Target: a Fermi velocity of 6.66 ×10⁵ m/s (tolerance 0.01 ×10⁵ m/s) for NiSi2 (fluorite), to be reached by adjusting the pressure. Method r2SCAN, code GPAW 26.7.0. The choice of setting is restricted to 0, 1.5, 3 and 4.5 GPa.

Starting at 0 GPa gives 6.68 ×10⁵ m/s. Too high at the extreme setting, so the next run moves inward. At 3 GPa the result is 6.59 ×10⁵ m/s.

The target is bracketed by 0 GPa and 3 GPa. Running at 1.5 GPa, in between, gives 6.63 ×10⁵ m/s. The search ends without a match. Interpolating linearly between 0 GPa and 1.5 GPa puts 6.66 ×10⁵ m/s near 0.6 GPa, but no available setting lies there. 0 GPa comes closest, at 6.68 ×10⁵ m/s.